We determine the biaxial strain in the (001) plane at which the density of states near the Fermi level of ZrNb3CN3 (Pm) reaches 0.41 states/eV per atom to within 0.01 states/eV per atom, using PBEsol calculations in Quantum ESPRESSO. The settings considered here are limited to -2.4, -1.2, 0, +1.2 and +2.4 %.

A first run is performed at +2.4 % and gives 0.44 states/eV per atom. With the extreme setting yielding an excessive value in the first run, the remaining candidates all lie on a single side. The subsequent calculation at +1.2 % returns 0.41 states/eV per atom. The target is reproduced within the tolerance, and the search terminates at this point.